# Picking a crystal from crystals that contain niobium by its density of states near the Fermi level

In this example we had 10 crystals that contain niobium and wanted to find one with a density of states near the Fermi level of 0.944 states/eV per atom, within 0.030 states/eV per atom. We calculated the density of states near the Fermi level with PBE in SIESTA 5.4.2, one candidate at a time.

The volume per atom of each candidate was already known from earlier calculations. We listed these values in the table below.

| candidate | volume per atom (Å³) |
|---|---|
| TiNbN2 (P4/mmm) | 10.3 |
| NbVN2 (Pmm2) | 9.9 |
| ScTi6Nb (P-6m2) | 18.2 |
| ZrNbN2 (P4/mmm) | 11.5 |
| NbIrRu2 (P4/mmm) | 14.9 |
| TaNbN2 (C2/m) | 10.9 |
| HfNbN2 (P4/mmm) | 11.3 |
| TaNbV3Mn (R3m) | 14.7 |
| NbCo6W (P-6m2) | 11.8 |
| NbOs2 (cubic Laves) | 16.2 |

Our choice was guided by earlier results for crystals that contain niobium. In those, a larger volume per atom had mostly come with a higher density of states near the Fermi level. Our first calculation was for HfNbN2, which gave 0.455 states/eV per atom. Too low. We moved to a crystal with a larger volume per atom and chose NbIrRu2, at 14.9 Å³. Its result was 0.964 states/eV per atom. Its result fell within the tolerance of the target, and we ended the search after two runs.